Goal for Zn (hcp): find the pressure at which its volume per atom reaches 13.02 Å³, within 0.03 Å³. We calculate this with vdW-DF-cx in SIESTA. The available settings are limited to 0, 2, 4, 6 and 8 GPa, and the answer must be sought among these.

Run 1 at 0 GPa gives 13.79 Å³.

4 GPa is the next setting to try, since the current value is too high and pressure lowers the volume per atom. It comes out at 13.32 Å³.

Going by a linear estimate, about 6.6 GPa. The nearest setting is 6 GPa, giving 13.08 Å³.

Right direction, not far enough yet. Next is 8 GPa: 12.94 Å³.

This search ends without a match. The target, 13.02 Å³, lies between the results of the neighbouring settings 6 GPa and 8 GPa, and neither is close enough. 6 GPa comes nearest, giving 13.08 Å³. A linear estimate puts 13.02 Å³ at roughly 6.9 GPa.